Which share of Ti replaced by Si gives TiO2 (P4_2/mnm) a maximum zone-centre vibration frequency of 871.46 cm⁻¹, within 7.00 cm⁻¹? We address this with PBEsol calculations in VASP. Calculations are available only at 0, 25, 50, 75 and 100 %.

The initial setting is 0 %. It yields 794.73 cm⁻¹. The first run used a setting at one end of the range and gave a value that is too low. Only settings on one side remain. The next run therefore uses 50 %, which gives 873.55 cm⁻¹. The search is complete after two runs, as this result lies within the tolerance. The exact value 871.46 cm⁻¹ corresponds to roughly 48.7 %, by interpolation between the runs.